Tuning the volume per atom of MgCo3Ni3Sn6 (Cmm2) by biaxial strain in the (001) plane

The volume per atom of MgCo3Ni3Sn6 (Cmm2) should come to 15.391 Å³, within 0.040 Å³. I search over the biaxial strain in the (001) plane, with PBEsol in VASP. I have no settings other than -1.6, -0.8, 0, +0.8 and +1.6 % to work with.

At 0 % the result is 15.762 Å³. The value so far is too high. Since stretching a crystal usually gives it more volume, I moved to -0.8 %, which gave 15.580 Å³. From a straight line through the last two runs: about -1.63 %. Next run at -1.6 %, the closest I can use. Result: 15.400 Å³. This is close enough to 15.391 Å³. The search ends after three runs.